## Finding the share of N replaced by P that gives BN (Fmm2) the wanted volume per atom

This search looks for the share of N replaced by P that gives BN (Fmm2) a volume per atom of 9.122 Å³, within 0.400 Å³. All runs use rev-vdW-DF2 in VASP. Runs can only be done at the following settings: 0, 25, 50, 75 and 100 %.

Starting at 75 %, we get 14.359 Å³.

That is too high, and from one run we cannot tell which way to go, so the second run is at 100 %. It gives 16.363 Å³.

The last two runs, joined by a straight line, point to about 10 %. So we take 0 %, the closest available setting, which gives 8.945 Å³.

With that, the result is inside the tolerance and no further runs are needed.